Selecting from crystals that contain ruthenium by density of states near the Fermi level

This workflow searches 12 crystals that contain ruthenium for one whose density of states near the Fermi level equals 0.19 states/eV per atom to within 0.03 states/eV per atom, calculating candidates one after another with WC in Quantum ESPRESSO. Before these calculations, the crystal structures had been relaxed with a different method, r2SCAN. Already known for every candidate, the mean atomic mass is given in the following table.

| candidate | structure | mean atomic mass (u) |
|---|---|---|
| Al2CuRu | Cmme | 54.6 |
| Ru2Si | P6_3/mmc | 76.7 |
| Ti4Co4NiRu | P4/mmm | 58.7 |
| BaCuRuAs2 | I-4m2 | 90.4 |
| TiNbRu2 | Heusler | 85.7 |
| RuB2 | Pmmn | 40.9 |
| FeRuBi2O6 | R3 | 67.1 |
| FeRuSb2O6 | R3 | 49.6 |
| RuSiO4 | Cmmm | 32.2 |
| Ru2SiGe | P4/mmm | 75.7 |
| Al3NiRu2 | Cmmm | 57.0 |
| Al4CuRu | P4/mmm | 45.4 |

Earlier results for crystals that contain ruthenium indicate that a higher mean atomic mass mostly goes with a higher density of states near the Fermi level, and the workflow uses this to choose among the candidates.

Starting the search, Al4CuRu is calculated first and gives 0.35 states/eV per atom. With the last result too high, RuB2 is chosen next for its lower mean atomic mass of 40.9 u. Its calculation gives 0.21 states/eV per atom. The result matches the target of 0.19 states/eV per atom within the tolerance, so the search stops with this crystal.